A target mean nearest-neighbour distance for GeSnSe2 (R-3m) and the biaxial strain in the (0001) plane that yields it

At which biaxial strain in the (0001) plane does the mean nearest-neighbour distance of GeSnSe2 (R-3m) reach 2.8907 Å, within 0.0010 Å? We answer this with calculations using r2SCAN in the unnamed code. The runs are limited to -1, -0.5, 0, +0.5 and +1 %.

At 0 %, the first run gives 2.8784 Å. The result so far is too low. We know that stretching a crystal usually moves its atoms apart. So the next run uses +1 %. It gives 2.8904 Å. The tolerance is met. The search took two runs in total.